The aim is to find, among 13 crystals of space group Pmmm, one whose Debye temperature is 416.9 K to within 10.0 K. Each candidate is calculated in turn with PET-OMat-S, using UPET 0.3.1. We already have the volume per atom for all candidates from earlier calculations. Here they are:

| candidate | volume per atom (Å³) |
|---|---|
| CsSnI2Cl | 44.08 |
| Fe2CoPd | 12.75 |
| HfNbSi2 | 16.78 |
| CoAgPdPt | 15.05 |
| MnNi2Pt | 12.70 |
| Fe3Co3Ni2 | 11.18 |
| Rb3NaH4 | 24.34 |
| Mn2Al4NiAg | 13.68 |
| Fe2CoPt | 12.75 |
| Zr5HfN6 | 12.05 |
| Mn2Zn4FePt | 13.83 |
| HfTi2TaO8 | 11.62 |
| NbCoRuMo | 14.53 |

Earlier results for crystals of space group Pmmm show that those with a larger volume per atom mostly have a lower Debye temperature, which helps choose where to look next. Our first calculation is for Mn2Zn4FePt and gives 333.2 K. That is too low, so a crystal with a smaller volume per atom is next: Fe3Co3Ni2, whose volume per atom is 11.18 Å³. It gives 411.9 K. So this is the one, and no further candidates need checking.